## Finding the biaxial strain in the (0001) plane that gives Li8HfO6 (R-3) a desired minimum direct gap

The question addressed here is at which biaxial strain in the (0001) plane the minimum direct gap of Li8HfO6 (R-3) reaches 5.132 eV, within 0.030 eV, and it is answered by PBEsol calculations in Quantum ESPRESSO. Calculations are available only at 0, +1.2, +2.4 and +3.6 %, so the answer can be given only in terms of these settings.

The first run, at 0 %, gives 5.686 eV. The opening run used a setting at the limit of the range, and its value turned out to be too high. This left only one side of the range open, so the search moved on to +1.2 %, where the value was 5.508 eV. A linear estimate from the two latest runs gives about +3.7 % for the target, and the nearest available setting, +3.6 %, produces 5.116 eV. With this value inside the tolerance, the search is complete, having taken three runs in total.

The runs described above are collected in the table below, in the order in which they were carried out.

```
strain (%)  minimum direct gap (eV)
0                             5.686
1.2                           5.508
3.6                           5.116
```